Finding the biaxial strain in the (001) plane that gives RbAu (CsCl type) the wanted density

We look for the biaxial strain in the (001) plane that gives RbAu (CsCl type) a density of 6.16 g/cm³, within 0.01 g/cm³. Each run is a PBE calculation in VASP 6.6.1. You can run the calculation at 0, +0.75, +1.5 and +2.25 %, but at no other setting.

We start at +1.5 %. The result is 6.22 g/cm³.

So far the result is too high. We use a known fact here: stretching a crystal usually lowers its density. This points to +2.25 %, which gives 6.16 g/cm³.

This lies within the tolerance. The search took two runs.